Calculations with PBEsol in GPAW are used to determine the biaxial strain in the (0001) plane at which BaCoO3 (P6_3/mmc) reaches a density of 6.09 g/cm³, allowing a deviation of 0.02 g/cm³. Calculations are available only at -1, 0, +1 and +2 %, so the answer can be given only in terms of these settings.

The first setting tried is +1 %, which gives 6.19 g/cm³. The present value is too high. Given that stretching a crystal usually lowers its density, the appropriate step is towards +2 %, and the run at that setting returned 6.08 g/cm³. The result is thus within the tolerance, which concludes the search after two runs. If one interpolates between the runs, exactly 6.09 g/cm³ is expected at about +1.91 %.